Using PBE in VASP, we look for the pressure at which Ba2NbBiO6 (P4/mmm) has a change in volume per atom of -1.2 %, give or take 0.2 %. We can only run the calculation at 1.5, 3, 4.5 and 6 GPa.

To begin with, we calculate at 4.5 GPa and get -3.5 %. We are below the target but do not yet know which way to go, so we also run at 1.5 GPa. That gives -1.3 %. That is inside the tolerance for a target of -1.2 %, so we stop after two runs.